Problem: at which biaxial strain in the (0001) plane does the mean nearest-neighbour distance of LaCoO3 (R-3c) reach 2.052 Å, to within 0.001 Å? This is answered by calculations with PET-OMat-S in UPET. We may carry out runs at -1, -0.5, 0, +0.5 and +1 % and at no intermediate or additional settings.

The first run, at +1 %, gives 2.066 Å. At present the value is too high. It is known that stretching a crystal usually moves its atoms apart, so the search moves to +0.5 %. This gives 2.059 Å. A straight line through the last two runs reaches the target at about 0.00 %. The nearest available setting is 0 %, which gives 2.052 Å. This is within the tolerance of the target, so the search ends here.